Matching a required formation energy across crystals of space group P-6m2 that contain vanadium

Among 13 crystals of space group P-6m2 that contain vanadium, the crystal with a formation energy of 0.28 eV/atom, within 0.06 eV/atom, was searched for by calculating candidates individually with PBEsol in Quantum ESPRESSO 7.5.

The volume per atom of each candidate, as obtained in earlier calculations, appears in the table below.

| candidate | volume per atom (Å³) |
|---|---|
| Ta3VN4 | 10.12 |
| Sc2V | 19.03 |
| Nb4VC2N3 | 10.46 |
| ZrVN2 | 10.01 |
| VSnH | 12.32 |
| NbVN2 | 9.56 |
| ScV2N2Cl | 11.89 |
| ScV2BrN2 | 12.61 |
| Ta4VN5 | 10.22 |
| VW2N3 | 9.54 |
| Ti7V | 16.28 |
| VWC2 | 11.19 |
| V6SiGe | 13.03 |

Among crystals of space group P-6m2 that contain vanadium, earlier results show that a larger volume per atom generally goes with a higher formation energy. This trend guided the choice of candidates.

We began with Ti7V, for which the formation energy was calculated to be 0.07 eV/atom.

The result lies below the target. The next candidate, Sc2V, has a larger volume per atom (19.03 Å³) and gave 0.26 eV/atom.

This crystal thus satisfies the target of 0.28 eV/atom and concludes the search.